## A search over pressure for a target lattice parameter a in HfAl2SnO6 (P4/mmm)

This protocol describes a search for the pressure at which the lattice parameter a of HfAl2SnO6 (P4/mmm) equals 3.645 Å within 0.002 Å. All runs use AM05 in VASP. No settings other than 0, 2, 4 and 6 GPa can be used for a run.

The first run, at 0 GPa, gives 3.665 Å. Known from physics: pressure usually shortens the lattice parameters. With the current value too high, the search moves to 4 GPa and obtains 3.644 Å.

The result is within the tolerance, which completes the search. In total we made two runs. An interpolation between the runs places the exact value of 3.645 Å at about 3.81 GPa.